The question for Li2TaNbO6 (R-3) is at which biaxial strain in the (10-10) plane its band gap reaches 2.734 eV, within 0.009 eV. We are answering it with PBE calculations in ABINIT 10.8.3. The available settings are -2, -1, 0, +1 and +2 %, and nothing in between can be run.

First up is the run at -1 %, which gives 2.838 eV. Since the value is too high and one run can't show the direction, we checked +1 % as well, which gives 2.739 eV. This meets the target: +1 % gives 2.739 eV, after two runs.